## Hf5CN4 (C2/m): setting the density by adjusting the strain along [010] under uniaxial stress

To find the strain along [010] under uniaxial stress at which Hf5CN4 (C2/m) has a density of 13.63 g/cm³ (within 0.01 g/cm³), I did a series of PBE runs with CP2K 2026.2. I should mention that I'm limited to -1.5, -1, -0.5 and 0 %, and runs at any other setting aren't possible.

A first calculation at -1.5 % came out at 13.73 g/cm³. So far the value had come out too high. As stretching a crystal usually lowers its density, the sensible next step was -0.5 %, and that run gave 13.66 g/cm³. Fitting a straight line to the last two runs points to about -0.07 %. The run at 0 %, as close to that as the settings allow, gave 13.63 g/cm³. That falls within the tolerance, so no further runs were needed.